The question addressed is which of 8 crystals with the half-Heusler structure that contain germanium has a density of 13.038 g/cm³, within 0.200 g/cm³. The density is calculated one candidate at a time with PET-MAD-S 1.6 in UPET 0.3.1. For all candidates, the mean atomic mass is known in advance. The values are given in the following table.

| candidate | mean atomic mass (u) |
|---|---|
| ScHgGe | 106.1 |
| ScInGe | 77.5 |
| ScAuGe | 104.9 |
| ScTlGe | 107.3 |
| TiPtGe | 105.2 |
| LiAlGe | 35.5 |
| ZrPtGe | 119.6 |
| HfPtGe | 148.7 |

Earlier results for crystals with the half-Heusler structure that contain germanium show that those with a higher mean atomic mass mostly have a higher density. This trend is used to guide the choice of candidates.

A first calculation was made for ScHgGe, giving 7.866 g/cm³.

To bring the result up, a candidate with a higher mean atomic mass is needed. The next calculation is for HfPtGe, with a mean atomic mass of 148.7 u, and gives 12.919 g/cm³.

This is the crystal that was looked for, and no further candidates are examined. In total, two runs were required.